At which strain along [0001] under uniaxial stress does BN (P6_3/mmc) reach a minimum direct gap of 4.20 eV, within 0.01 eV? We answer this with r2SCAN+rVV10 calculations in VASP 6.6.1. The available settings are 0, +1, +2 and +3 %, and runs are limited to these.

A first run at 0 % returns 4.15 eV. Because the first run already sat at one end of the range and came out too low, the search can only move to one side. With +2 %, the result is 4.25 eV. Next, a linear estimate: about +1.0 %. The nearest available setting is +1 %, and it gives 4.20 eV. This lies within the tolerance of the target, so the search ends after three runs.